### Searching crystals of space group P-3m1 for a target band gap

Which of 8 crystals of space group P-3m1 has a band gap of 1.2 eV, within 0.1 eV? The band gap is calculated with GLLB-SC in GPAW 26.7.0, one candidate at a time. Structural relaxation was done first, with r2SCAN+rVV10, and the calculations here were run on the resulting structures.

Each candidate's mean atomic mass is known beforehand:

| candidate | mean atomic mass (u) |
|---|---|
| Ge2P2Te5 | 94 |
| SiH | 15 |
| Sc2Ge2S5 | 44 |
| GeSb4Te7 | 121 |
| GeH | 37 |
| Sc2Ge2Te5 | 97 |
| Ge2Bi2Te5 | 133 |
| HC | 7 |

Among crystals of space group P-3m1, a higher mean atomic mass has mostly gone with a smaller band gap in earlier results. The search uses this to pick candidates. The first candidate is HC, with a band gap of 5.9 eV. The result is too high. We move to a crystal with a higher mean atomic mass, Ge2Bi2Te5 (133 u), which gives 1.2 eV. This crystal is the one that was looked for, so the search stops here.